Tuning the mean nearest-neighbour distance of ZnGeN2 (Pna2_1) by biaxial strain in the (001) plane

Exercise: at which biaxial strain in the (001) plane does the mean nearest-neighbour distance of ZnGeN2 (Pna2_1) reach 1.924 Å, within 0.003 Å? We answer this with PBEsol calculations in Quantum ESPRESSO. Consider only -3, -1.5, 0, +1.5 and +3 %, since runs at any other setting are not possible here.

Start with -1.5 %. The result is 1.885 Å. The value so far is too low. Since stretching a crystal usually moves its atoms apart, the next setting is 0 %. It gives 1.899 Å. A straight line through the last two runs reaches the target at about +2.7 %. The nearest available setting is +3 %, which gives 1.923 Å. This lies within the tolerance, and the search ends.